I wanted to find, among 10 crystals of three elements, one with a minimum direct gap of 2.9 eV give or take 0.2 eV. Each candidate was calculated in turn with r2SCAN+D4 in VASP. Earlier calculations give the volume per atom of each candidate, listed in the table below.

| candidate | structure | volume per atom (Å³) |
|---|---|---|
| Mg3H4O5 | P-3m1 | 8.1 |
| BiSI | Pnma | 31.4 |
| Bi2TeO2 | I4/mmm | 20.1 |
| LiHF2 | R-3m | 8.2 |
| NaInBr4 | P3m1 | 27.6 |
| Cd4Se3S | P-43m | 27.8 |
| Cd2HgSe3 | P3m1 | 28.9 |
| Li5BiO | F-43m | 17.4 |
| B2SbP | R3m | 14.7 |
| Ga2TeSe | P6_3mc | 27.6 |

I chose the next candidate using a trend from earlier results: for crystals of three elements, a larger volume per atom mostly means a smaller minimum direct gap.

The first run, on LiHF2, gives 9.4 eV. This is too high, so a crystal with a larger volume per atom is next: Cd2HgSe3, with 28.9 Å³. It gives 0.3 eV. To bring the value up, Bi2TeO2 is chosen for its smaller volume per atom (20.1 Å³). Result: 1.5 eV. The value is too low, so B2SbP is tried next for its smaller volume per atom of 14.7 Å³. It gives 1.7 eV. So the search ends without a result this time. Given what I've computed and the rule I followed, a volume per atom between 8.2 Å³ and 14.7 Å³ is what I'd need, but there's no untried candidate left in that range. The value that came closest was that of B2SbP, 1.7 eV, and that was after four runs.